The search looks among 14 crystals that contain aluminium for one with a longitudinal speed of sound of 6.81 km/s, within 0.10 km/s. Each candidate is calculated in turn with LDA in CP2K 2026.2.

For each candidate, the volume per atom was calculated earlier. These values appear below.

```
candidate          structure  volume per atom (Å³)
AlGaS3                   R3c                 17.15
Al6SbAs4P               C222                 22.82
LaAlO3      cubic perovskite                 10.50
Al5As2P3               I-4m2                 20.90
YAl3              Cu3Au type                 18.20
Al4TeSeS2                 Pm                 24.99
Ca2AlSb                 Amm2                 26.79
AlGa3P4                P-4m2                 19.79
AlSb             zinc blende                 28.38
AlNi               CsCl type                 11.25
Al2AsP                  P3m1                 21.14
Al2InAs3                Imm2                 23.90
Al2InSbAs2              P3m1                 25.91
Al3AsP2                I-4m2                 20.75
```

Earlier results for crystals that contain aluminium show that those with a larger volume per atom mostly have a lower longitudinal speed of sound. This trend guided the choice of candidates. The search begins with Al4TeSeS2, which gives 4.07 km/s. The value is too low. The search moves to a smaller volume per atom. AlNi, with 11.25 Å³, gives 6.88 km/s. This crystal is the one sought. The search needed two runs in total.